# Search over biaxial strain in the (001) plane for the band gap of GaN (zinc blende)

This section finds, by HSE06@PBE calculations in GPAW 26.7.0, the biaxial strain in the (001) plane at which the band gap of GaN (zinc blende) comes within 0.010 eV of 2.560 eV. The calculations used structures previously relaxed with PBE. Calculations are available only at -0.75, 0, +0.75 and +1.5 %.

Starting at −0.75 %, the value obtained is 2.784 eV. The value from the first run, taken at the outermost setting, was too high. This left one side of the range open, and 0 % was tried next, with the result 2.747 eV. Right direction, insufficient step. Continuing to +0.75 % gives 2.647 eV. A straight line through the last two results puts the target near +1.40 %. At +1.5 %, the nearest setting available, the value is 2.556 eV. The deviation from the target 2.560 eV is within the tolerance, so the search stops here.